**Search over shear strain between [001] and [110] for a target mean nearest-neighbour distance of Al2AsP (P-4m2)**

At which shear strain between [001] and [110] does the mean nearest-neighbour distance of Al2AsP (P-4m2) reach 2.390 Å, within 0.001 Å? GFN1-xTB calculations in tblite 0.8.0 answer this. No setting other than 0, +1.5, +3 and +4.5 % can be run.

A first calculation at 0 % yields 2.395 Å. Since the first run, at an extreme setting, came out too high, the search can only move in one direction. +1.5 % is next and yields 2.391 Å. The result is close enough to 2.390 Å, and the search ends here.